At which pressure does the mean nearest-neighbour distance of ZnS (wurtzite) reach 2.319 Å? We allow a tolerance of 0.006 Å and find the answer with PET-MAD-S 1.6+D3(BJ) calculations in UPET. Only the following settings are open to us for calculations: 0, 4, 8 and 16 GPa. Any answer must come from one of these.

The first run, at 8 GPa, gives 2.258 Å. Let us use what we know from physics. The current value is too low, and pressure usually brings the atoms closer together. That points us toward 4 GPa, and the calculation gives 2.287 Å. A linear estimate from the last two runs puts the target at about -0.4 GPa. The nearest setting we can use is 0 GPa, which gives 2.322 Å. That result lies within the tolerance, and we can stop here. The search took three runs.